## Setting the biaxial strain in the (0001) plane to reach a wanted strain normal to the plane for Mg3Sb2 (P-3m1)

Here is a search problem. For Mg3Sb2 (P-3m1), at which biaxial strain in the (0001) plane does the strain normal to the plane come to -1.54 % within 0.20 %? The runs use r2SCAN in VASP 6.6.1. Keep in mind that results can be obtained for -3, -1.5, +1.5 and +3 % only, so those are the settings we can check.

Run one is at -1.5 % and yields 0.76 %. With the result too high, we use a piece of physics: a crystal that is stretched in a plane usually gets thinner across it. That puts the next setting at +1.5 %, and the calculation gives -0.76 %. Using a linear estimate through the last two points gives about +3.0 %. The nearest setting is +3 %, and there the value is -1.53 %. That is within the tolerance of the target, so no further runs are needed.